Among 13 crystals that contain carbon, we seek one whose band gap is 2.5 eV, to within 0.1 eV. Runs in VASP with rVV10 give the band gap candidate by candidate. Each candidate already has a calculated mean nearest-neighbour distance. The values are these:

```
candidate          mean nearest-neighbour distance (Å)
Mg3BeC8 (Immm)                                  1.5274
H9C14I (Pnma)                                   1.1837
HC2 (P2_1/c)                                    1.2022
Ti4AlSiC2 (P-6m2)                               2.2897
Si3Ge2SnC2 (P3m1)                               2.1667
PTeH2C8F3 (P-1)                                 1.3802
HfSi3Ge2C2 (P3m1)                               2.1329
H4CSN2 (P-42_1m)                                1.1503
Ti4AlSnC2 (P-6m2)                               2.3367
GeSn5C4 (P3m1)                                  2.2750
Ti2CS2 (I4/mmm)                                 2.2535
H2C3S2 (P2_1/c)                                 1.3159
H3C3S (P2_1/c)                                  1.2470
```

Earlier results for crystals that contain carbon show a trend: as the mean nearest-neighbour distance grows, the band gap mostly falls. This trend steers the choice of the next candidate.

1. The first candidate is H3C3S, with a band gap of 1.3 eV.
2. The result stays under the target. The next candidate, H4CSN2, has a smaller mean nearest-neighbour distance (1.1503 Å) and gives 3.5 eV.
3. The last two results, joined by a straight line, call for a mean nearest-neighbour distance near 1.1943 Å. Among the candidates left, HC2 at 1.2022 Å comes nearest and gives 2.2 eV.
4. The value is too low. Next comes H9C14I, with a smaller mean nearest-neighbour distance of 1.1837 Å, and it gives 2.4 eV.

That is within the tolerance, so this crystal is the one sought. The search stops here.